## Finding the strain along [001] under uniaxial stress at which Si2C3 (I-4m2) reaches a target density

For Si2C3 (I-4m2), which strain along [001] under uniaxial stress brings the density to 3.195 g/cm³? We accept a result within 0.005 g/cm³. Calculations are done with LAK, using VASP. The setting is limited to a fixed set. It can take -2.4, -1.2, 0, +1.2 and +2.4 %, and nothing in between.

Starting at 0 % gives 3.226 g/cm³. The value so far is too high. Since stretching a crystal usually lowers its density, the next setting is +2.4 %. It gives 3.181 g/cm³. The last two runs define a straight line. It meets the target at roughly +1.7 %. At +1.2 %, the nearest setting, we get 3.204 g/cm³. The neighbours +1.2 % and +2.4 % enclose the target of 3.195 g/cm³. Still, neither result is within the tolerance. The best available setting is +1.2 %, with 3.204 g/cm³. A linear estimate places the target at roughly +1.7 %.